The question addressed here is which biaxial strain in its plane brings the film height of MoSeS (single layer) to 3.36 Å, to within 0.01 Å, and it is answered by a series of PBEsol calculations with VASP. Within the present set of calculations, the setting can take only the values 0, +1.5, +3 and +6 %, and values in between are not accessible.

The search opens with a run at +6 %, which gives 3.26 Å. The extreme setting used in the first run produced a value that was too low, which leaves only one side of the range open. The run with +1.5 % follows and gives 3.36 Å. That is close enough to the target, so the search stops at this point, having taken two runs.